Calculations with PBEsol, run in GPAW, can tell us at which biaxial strain in the (010) plane the volume per atom of RbHO (P2_1/m) comes to 16.599 Å³, within a tolerance of 0.020 Å³. Only the following settings can be computed: -0.75, 0, +0.75 and +1.5 %.

At 0 %, the starting point, the result is 16.433 Å³. With the current result too low, physics offers a clear hint: stretching a crystal usually gives it more volume. Following that hint, the search moves to +1.5 %, which gives 16.775 Å³.

A straight line through the last two runs reaches the target at about +0.73 %. The nearest available setting is +0.75 %, which gives 16.607 Å³. This result is within the tolerance, which brings the search to an end.